**Strain along [010] under uniaxial stress as a control parameter for the transverse strain of CoNiGe2 (Pmc2_1)**

This section determines which strain along [010] under uniaxial stress brings the transverse strain of CoNiGe2 (Pmc2_1) to −0.144 % within 0.030 %, using LDA in the unnamed plane-wave code. Calculations are available only at -1, -0.5, +0.5 and +1 %.

A first calculation at −1 % yields 0.331 %.

It is known that a crystal that is stretched in one direction usually shrinks across it. Given a result that is too high, the search continued with +0.5 %, which gave −0.162 %. This satisfies the tolerance around the target −0.144 %, and the search concludes after two runs.